## Finding the thickness of a film with (110) faces that gives BAs (zinc blende) a target ionisation energy

I searched for the thickness of a film with (110) faces at which the ionisation energy of BAs (zinc blende) comes to 5.14 eV, with a tolerance of 0.01 eV, running PBE+D3(BJ) in Quantum ESPRESSO. The crystal structures come from a prior PBEsol relaxation. Runs are only possible at 6.8, 10.1, 13.5 and 16.9 Å, so I'll stick to those.

At 6.8 Å the first calculation gives 5.24 eV. With the first run placed at one end of the range of settings and its result too high, all remaining candidates lie on a single side. Among them, 10.1 Å comes next, and it gives 5.14 eV. 10.1 Å meets the target with 5.14 eV, so I stopped there after two runs.